The question here is which of 12 crystals of the CsCl type has a density of 7.110 g/cm³, within 0.300 g/cm³. The density is calculated with LDA in the unnamed code, one candidate at a time.

For every candidate the mean atomic mass is already available, as shown in the following table.

```
candidate  mean atomic mass (u)
BePd                       57.7
HfOs                      184.4
LaZn                      102.1
KBr                        59.5
NbSi                       60.5
MoSb                      108.9
TiZn                       56.6
AlCu                       45.3
AlOs                      108.6
FeO                        35.9
TiPt                      121.5
HfPd                      142.5
```

The choice was guided by earlier results for crystals of the CsCl type, where those with a higher mean atomic mass mostly had a higher density.

The first candidate was AlOs, with a density of 13.726 g/cm³.

The result lies above the target. The next candidate was AlCu, with a lower mean atomic mass of 45.3 u, and it gave 6.014 g/cm³.

The linear estimate from the last two results is a mean atomic mass of about 54.3 u. The remaining candidate nearest to that is TiZn, at 56.6 u, and it gave 6.543 g/cm³.

Drawing a straight line through the last two results, the target should lie near a mean atomic mass of 68.7 u. The closest remaining candidate is NbSi (60.5 u), which gave 6.679 g/cm³.

That is too low, so the next candidate has a higher mean atomic mass: LaZn, with 102.1 u. It gave 6.999 g/cm³.

That matches the target of 7.110 g/cm³ within the tolerance, so this is the crystal I was looking for. It took five runs to find it.